The aim is to find the biaxial strain in the (0001) plane that brings the density of Si5Sn7 (P3m1) to 4.76 g/cm³ within 0.01 g/cm³, using GFN1-xTB calculations performed in tblite. The available runs are restricted to the settings -3, -2, -1 and 0 %.

The initial run is made at 0 % and gives 4.70 g/cm³. As the current value is too low and stretching a crystal usually lowers its density, the search moves to −1 %. The result there is 4.76 g/cm³. The run at −1 % gives 4.76 g/cm³ and thus meets the target of 4.76 g/cm³, after two runs.